Among 10 crystals of two elements, we search for one whose band gap is 5.28 eV within 0.20 eV. The candidates are calculated one by one with revPBE, using VASP. We took the structures as relaxed with r2SCAN and did not relax them again.

Below are the candidates together with their known mean atomic mass.

```
candidate          mean atomic mass (u)
Bi2Se (P-3m1)                     165.6
SiGe2 (Imma)                       57.8
HfO2 (P4_2/mnm)                    70.2
TaC (zinc blende)                  96.5
Cu2Se (Cmcm)                       68.7
BN (wurtzite)                      12.4
Ta2O5 (Cmmm)                       63.1
ZrO2 (C2/m)                        41.1
La4Rh3 (I-43d)                    123.5
CdAu (CsCl type)                  154.7
```

In crystals of two elements, as earlier results show, the band gap mostly decreases as the mean atomic mass becomes higher. This served as our guide in the search.

The search begins with CdAu. Its band gap is 0.00 eV.

Since the value is too low, the next choice is ZrO2, with a lower mean atomic mass of 41.1 u. Its result is 4.44 eV.

A linear estimate from the last two results gives a mean atomic mass of about 19.6 u. The closest remaining candidate is BN, at 12.4 u. It gives 5.24 eV.

This is the crystal we were looking for, so the search ends here.